We want to find the pressure at which the band gap of SrCdF4 (R-3m) comes to 4.357 eV, to within 0.030 eV, using PBE calculations in SIESTA. We can run the calculation at 0, 4, 8 and 12 GPa, but not at settings between these values.

The first run, at 0 GPa, gives 4.010 eV. The first run already used the setting at the end of the range, and its value came out too low. Only settings on one side remain, so the next run used 8 GPa, which gave 4.369 eV. We stop here. At 8 GPa the result is 4.369 eV, close enough to 4.357 eV, and two runs were needed.